# Tuning the strain normal to the plane of BaNaVF6 (P312) by biaxial strain in the (0001) plane

At which biaxial strain in the (0001) plane does the strain normal to the plane of BaNaVF6 (P312) come to 0.644 %, within 0.100 %? Calculations with SevenNet-l3i5 in SevenNet 0.13.0 answer this. Runs are available only at the following settings: -1, -0.5, +0.5 and +1 %.

Starting at +1 %, the calculation gives -1.302 %. So far the result is too low. It is known that a crystal that is stretched in a plane usually gets thinner across it, which points the search toward +0.5 %. That run gives -0.657 %. Drawing a straight line through the last two results puts the target near -0.51 %. The closest setting on offer is -0.5 %, and it gives 0.650 %. That is within the tolerance, so the search ends here.